## Matching a chosen volume per atom among crystals of three elements: a worked exercise

The task is to find, among 16 crystals of three elements, a crystal with a volume per atom of 31.74 Å³, within 0.70 Å³. The volume per atom is computed for one candidate after another, using PBE+D3(BJ) in CP2K. Each candidate's mean atomic mass is given below. These values are known before the search begins.

| candidate | mean atomic mass (u) |
|---|---|
| CsKF2 (P4/mmm) | 52.5 |
| InTlTe5 (I-4) | 136.7 |
| Sr2BrN (R-3m) | 67.3 |
| AgAu2Sn (F-43m) | 155.1 |
| Al4AsP3 (P-43m) | 34.5 |
| Ga4Se3S (P3m1) | 68.5 |
| K2Cd2O3 (P2_1/c) | 50.1 |
| BaCd2Sb2 (P-3m1) | 121.1 |
| Ca4SbI5 (I4/mmm) | 91.7 |
| GaAlSb2 (P3m1) | 85.1 |
| In4As3P (I-42m) | 89.4 |
| B2SbAs (P-4m2) | 54.6 |
| As2P5Br3 (Cm) | 54.4 |
| Cu2SeS (P3m1) | 59.5 |
| AlBAs2 (P-4m2) | 46.9 |
| Hg2AsBr (P3m1) | 139.0 |

Earlier results for crystals of three elements show a trend. Those with a higher mean atomic mass mostly have a larger volume per atom. We use this to guide the choice.

1. Step 1: calculate In4As3P. The result is 28.02 Å³.
2. We are below the target. We therefore move to a higher mean atomic mass. The candidate BaCd2Sb2 has 121.1 u and gives 32.07 Å³.

The value matches the target within the tolerance. This crystal is the one sought, found after two runs.